# Screening gallium-doped crystals for a target maximum gap near the Fermi level

Among 12 gallium-doped crystals, the aim is a maximum gap near the Fermi level of 5.328 eV within 0.090 eV. Candidates are calculated one after another with r2SCAN in VASP.

Known values of change in volume per atom, from earlier calculations, are collected in the table below for all candidates.

```
candidate  crystal structure                      defect  change in volume (%)
Ru4Si3Ge                  R3  Ga-doped, cell of 32 atoms                −0.085
BeCdHgSe3               P3m1  Ga-doped, cell of 24 atoms                −0.638
Sc3AlInN5                 Cm  Ga-doped, cell of 30 atoms                −1.014
AlIn2N3                 P3m1  Ga-doped, cell of 36 atoms                 0.444
AlCdAsSe                 R3m  Ga-doped, cell of 28 atoms                 0.073
SrCd2AsP                P4mm  Ga-doped, cell of 30 atoms                −0.627
Zn3CdO4                   Pm  Ga-doped, cell of 32 atoms                 0.355
Cr2CoO4               spinel  Ga-doped, cell of 28 atoms                 0.479
MgSiO3                  Cmcm  Ga-doped, cell of 30 atoms                 3.122
TiSiC2                P6_3mc  Ga-doped, cell of 32 atoms                 0.875
Na2CdSiO4             C222_1  Ga-doped, cell of 32 atoms                 1.358
Si2SnN4                   Pm  Ga-doped, cell of 28 atoms                 1.783
```

Since earlier results for gallium-doped crystals show a larger maximum gap near the Fermi level mostly where the change in volume per atom is larger, the candidates are chosen with this in mind.

The search begins with Ga-doped SrCd2AsP, which gives 0.630 eV. For Ga-doped MgSiO3, chosen for its larger change in volume per atom of 3.122 % after a result that was too low, the calculation gives 5.389 eV. After two runs, Ga-doped MgSiO3 gives 5.389 eV, which meets the target.